**Screening crystals that contain gallium for a given effective hole mass**

This entry searches 11 crystals that contain gallium for one with an effective hole mass of 1.902 mₑ, within 0.070 mₑ. Candidates are calculated one by one with PBE+D4 in CP2K. The crystal structures come from an earlier relaxation with PBEsol.

From earlier calculations, the candidates have the following values of band gap.

```
candidate,structure,band gap (eV)
Al5Ga2InSb2As6,Pm,0.603
AlGa4InAs2P4,Cm,1.221
Al2Ga3As5,R3m,0.881
AlGaIn6N8,P3m1,0.388
ZnGa2Se4,I-4,1.525
GaInC3N6,R3c,2.054
AlGa2N3,P6_3mc,2.506
Al3GaIn8P12,P1,1.136
BaAlGaO3F2,P-62c,4.170
GaBP2,P3m1,0.339
AlGa3In8P12,P1,0.897
```

Trend for crystals that contain gallium: larger band gap, mostly larger effective hole mass. Used to guide the search.

AlGaIn6N8 is calculated first. It gives 0.162 mₑ.

This is too low. The next candidate is AlGa2N3, whose band gap is larger, at 2.506 eV. It gives 0.575 mₑ.

That is too low. So the next candidate has a larger band gap: BaAlGaO3F2, with 4.170 eV. It gives 1.936 mₑ.

This crystal meets the target. Done.